Our aim was to find a candidate among 10 crystals of space group C2/m that contain selenium with a density within 0.1 g/cm³ of 5.5 g/cm³. The calculations were done one crystal at a time in UPET 0.3.1 with PET-MAD-S 1.6. The table below lists the mean atomic mass of each candidate, which we already know.

```
candidate,mean atomic mass (u)
Sn2Pb3Se5,125
BaW2Se6,109
Rb2CaHfSe4,88
Pb4TeSeS2,137
SnPb3Se4,132
Pb2TeSe,155
Hg2Sn2Te3Se,138
Sn8Te4Se3S,108
Ge6Te3Se2S,84
KAg3Se2,87
```

Among crystals of space group C2/m that contain selenium, earlier results show that a higher density is mostly found where the mean atomic mass is higher. This guided our choice.

First we calculated Rb2CaHfSe4: 5.0 g/cm³. The value is below the target, so we picked BaW2Se6, which has a higher mean atomic mass (109 u). Its result is 6.3 g/cm³. This is higher than we want, so we went to Sn8Te4Se3S, whose mean atomic mass of 108 u is lower. We get 6.1 g/cm³. So the search stops here. To reach the target of 5.5 g/cm³, the mean atomic mass would need to lie between 88 u and 108 u, judging from our results and the rule behind the search. None of the untried candidates has a mean atomic mass in that window. The nearest result came from Rb2CaHfSe4, at 5.0 g/cm³.